This entry seeks, among 8 antimony-doped crystals, one with a change in volume per atom of 2.6 %, within 0.1 %. The change in volume per atom is calculated for one candidate at a time with PET-OMAD-S in UPET. Each candidate's distance to the site's neighbours, taken from earlier calculations, is shown in the following table.

| candidate | crystal structure | defect | mean distance to neighbours (Å) |
|---|---|---|---|
| Al5GaAs3P2N | Cm | Sb-doped, cell of 36 atoms | 2.5532 |
| Si2GeN4 | R3m | Sb-doped, cell of 28 atoms | 1.9617 |
| ZnS | zinc blende | Sb-doped, cell of 32 atoms | 2.5061 |
| CdSnS3 | R32 | Sb-doped, cell of 40 atoms | 2.7109 |
| Ge11Sn5 | Pmm2 | Sb-doped, cell of 32 atoms | 2.6883 |
| YAl2Ge2 | P-3m1 | Sb-doped, cell of 30 atoms | 2.7119 |
| PdSe | P4_2/m | Sb-doped, cell of 32 atoms | 2.7168 |
| Ga2AsP | R3m | Sb-doped, cell of 28 atoms | 2.5683 |

Earlier results for antimony-doped crystals show that those with a larger distance to the site's neighbours mostly have a smaller change in volume per atom. This guides the choice among the candidates.

Starting with Sb-doped PdSe gives 1.8 %.

The value is below the target. A candidate with a smaller distance to the site's neighbours, Sb-doped Al5GaAs3P2N at 2.5532 Å, gives 2.1 %.

With the result too low, Sb-doped ZnS is chosen for its smaller distance to the site's neighbours of 2.5061 Å. It returns 2.6 %.

This is the crystal the search was looking for, found after three runs.